**Selection by mean nearest-neighbour distance among crystals that contain lithium**

Among 12 crystals that contain lithium, a crystal with a mean nearest-neighbour distance of 2.58 Å is sought, within a tolerance of 0.03 Å. Each candidate is calculated in turn, with r2SCAN+D3(BJ) in the unnamed code.

As a guide, the mean atomic mass of each candidate is tabulated below.

| candidate | mean atomic mass (u) |
|---|---|
| LiTaO3 (R3c) | 47 |
| LiCuCl2 (R-3m) | 35 |
| LiTaO3 (cubic perovskite) | 47 |
| LiWO3 (R-3c) | 48 |
| NaLiNb2O6 (R3) | 31 |
| LiTaO3 (R-3c) | 47 |
| LiIn2AgSe4 (I-4) | 83 |
| LiH3Se3C (Pna2_1) | 32 |
| LiIn2BiSeS (Imm2) | 93 |
| LiSbO3 (R-3) | 35 |
| LiInAuSn (F-43m) | 109 |
| NaLiSe (half-Heusler) | 36 |

Earlier results for crystals that contain lithium show that those with a higher mean atomic mass mostly have a larger mean nearest-neighbour distance. This trend guides the choice of candidates here.

The search began with LiWO3. Its mean nearest-neighbour distance came out as 1.96 Å. The value lies below the target. The next calculation was for LiIn2BiSeS, which has a higher mean atomic mass (93 u), and the result was 2.58 Å. The result matches the target of 2.58 Å, so this is the crystal that was looked for. The search took two runs.